Calculations with PBEsol in VASP are used to find out at which biaxial strain in the (0001) plane the volume per atom of Si3Ge3N8 (P-6) equals 10.850 Å³, within 0.030 Å³. Only the following settings are available for runs: -3, -2, -1 and 0 %.

Starting at 0 %, we find 11.365 Å³.
The value so far is too high. Since stretching a crystal usually gives it more volume, the next setting should be −2 %. The run at −2 % gives 11.017 Å³.
If the value changes linearly, the target lies at about −3.0 %. So we take −3 %, the nearest setting, and find 10.848 Å³.
We have reached the target of 10.850 Å³ within the tolerance, which ends the search.